### Among crystals of space group Pm: finding a crystal with a given minimum direct gap

The question was which of 12 crystals of space group Pm had a minimum direct gap of 0.85 eV, within 0.07 eV. We calculated the minimum direct gap one candidate at a time, with PBE in CP2K.

The mean nearest-neighbour distance of every candidate was already known from earlier calculations. Here they are.

```json
[
  {"candidate": "Cs2Y2S3O", "mean nearest-neighbour distance (Å)": 2.7360},
  {"candidate": "YAlIn2N4", "mean nearest-neighbour distance (Å)": 2.0627},
  {"candidate": "Pb2TeS", "mean nearest-neighbour distance (Å)": 2.9079},
  {"candidate": "Si11Ge5", "mean nearest-neighbour distance (Å)": 2.3878},
  {"candidate": "Sn2TeS", "mean nearest-neighbour distance (Å)": 2.7573},
  {"candidate": "ZnAl2SnN4", "mean nearest-neighbour distance (Å)": 1.9371},
  {"candidate": "Ge2TeS", "mean nearest-neighbour distance (Å)": 2.5679},
  {"candidate": "ZnAl2GeN4", "mean nearest-neighbour distance (Å)": 1.8881},
  {"candidate": "YAl3N4", "mean nearest-neighbour distance (Å)": 1.9296},
  {"candidate": "ZrSi2GeO8", "mean nearest-neighbour distance (Å)": 1.8580},
  {"candidate": "ZnAl2SiN4", "mean nearest-neighbour distance (Å)": 1.8237},
  {"candidate": "ZrSi2SnO8", "mean nearest-neighbour distance (Å)": 1.8769}
]
```

We relied on a trend seen in crystals of space group Pm. Where the mean nearest-neighbour distance was larger, the minimum direct gap was mostly smaller. The next candidate was picked on that basis.

Si11Ge5 was calculated first. The minimum direct gap was 0.59 eV. That was too low. So a crystal with a smaller mean nearest-neighbour distance came next: YAlIn2N4, with 2.0627 Å. It gave 0.89 eV. That result lay within the tolerance. This was the crystal looked for, found after two runs.